Finding the strain along [0001] under uniaxial stress that gives GaN (wurtzite) the right volume per atom

At what strain along [0001] under uniaxial stress does GaN (wurtzite) arrive at a volume per atom of 11.34 Å³, give or take 0.01 Å³? The search below answers this with PBEsol calculations in Quantum ESPRESSO 7.5. Because runs can only be performed at -1.5, -1, -0.5 and 0 %, the question comes down to choosing among these settings.

Starting at −1.5 %, the calculation returns 11.27 Å³.
So far the result is too low. Physics offers a guide here: stretching a crystal usually gives it more volume. Following that hint, the next run uses −1 % and yields 11.30 Å³.
A linear estimate from the last two runs points to roughly −0.33 %, so the next run uses the nearest available setting, −0.5 %, and yields 11.34 Å³.
This is within the tolerance of the target value, so no further runs are needed.